**Screening films with (001) faces by their ionisation energy**

Here is our question. Which of 12 films with (001) faces has an ionisation energy of 6.982 eV, within 0.100 eV? We calculate the ionisation energy for one candidate at a time, using PBEsol in VASP 6.6.1. For each candidate, the mean nearest-neighbour distance has been calculated before. These values are collected below.

| candidate | crystal structure | film | mean nearest-neighbour distance (Å) |
|---|---|---|---|
| HfTiO4(001) | P2/c | 5.0 Å | 1.925 |
| Na3PTeS3(001) | – | 14 Å, Te at the surface | 2.396 |
| ZrO2(001) | – | 8 Å, Zr at the surface | 2.006 |
| ZrTiO4(001) | C2/m | 14.4 Å | 1.923 |
| GeO2(001) | rutile | 7.2 Å | 1.831 |
| SrCaPdO3(001) | – | 13 Å, Ca at the surface | 2.142 |
| NaClO4(001) | Cmcm | 7.1 Å | 1.605 |
| PbS(001) | rock salt | 15.0 Å | 2.825 |
| LiAlO2(001) | P4_12_12 | 9.4 Å | 1.767 |
| GaAlN2(001) | – | 8 Å, Al at the surface | 2.033 |
| SrZrO3(001) | Pnma | 8.6 Å | 2.114 |
| NaIO4(001) | I4_1/a | 5.9 Å | 1.895 |

The mean nearest-neighbour distance is a good guide here. For films with (001) faces, earlier results show that a larger mean nearest-neighbour distance mostly means a lower ionisation energy. We choose candidates with this in mind.

The search starts at PbS(001). There the ionisation energy is 4.281 eV. This falls short of the target. Next we look for a smaller mean nearest-neighbour distance. We take SrZrO3(001), whose mean nearest-neighbour distance is 2.114 Å. It yields 5.831 eV. This result is too low. So we pick a crystal with a smaller mean nearest-neighbour distance. We choose GeO2(001), whose mean nearest-neighbour distance is 1.831 Å. It gives 7.019 eV. That is a match. The crystal meets the target of 6.982 eV, and the search ends after three runs.